We look for a crystal among 14 films that contain tin with an ionisation energy of 5.44 eV. A deviation of up to 0.10 eV is accepted. Each candidate is calculated separately with GPAW at the HSE06@PBE level. We did not relax the structures again here. They had already been relaxed with PBE. Earlier calculations give the band gap of each candidate. The table below lists them.

```
candidate	crystal structure	film	band gap (eV)
SnSe2(110)	I-42d	8.9 Å	2.17
GeSnTeS(010)	Cm	8.4 Å	1.32
CdSnO3(100)	C2/m	11.6 Å	2.14
GeSnSe2(11-20)	R3m	8.2 Å	1.35
Si2Ge3Sn(100)	I-4m2	6.1 Å, H-capped	1.67
SrSnO3(001)	Pnma	8.7 Å	2.60
Cs2SnI4Br2(110)	Imm2	13.7 Å	1.49
BaAg2SnS4(001)	I222	12.5 Å	1.87
SnS(010)	Pnma	8.0 Å	1.57
SnPbSeS(11-20)	R3m	10.7 Å	0.96
Ge2SnTe2S(010)	Cm	6.3 Å	0.94
GeSnN2(010)	Ima2	3.9 Å	1.85
Ge2SnTe2Se(11-20)	P3m1	8.4 Å	1.08
Zr2SiSnO8(100)	I-4m2	10.2 Å	4.30
```

For films that contain tin, earlier results link band gap and ionisation energy. A larger band gap usually means a higher ionisation energy. The choice follows that link.

1. We start with Si2Ge3Sn(100). The result is 4.85 eV.
2. Too low. We move to a larger band gap and try CdSnO3(100) (2.14 eV). The result is 8.23 eV.
3. Drawing a straight line through the last two results gives a band gap of about 1.75 eV. We pick GeSnN2(010), whose band gap of 1.85 eV is closest. It gives 5.47 eV.

This crystal meets the target of 5.44 eV within the tolerance. We stop here, after three runs.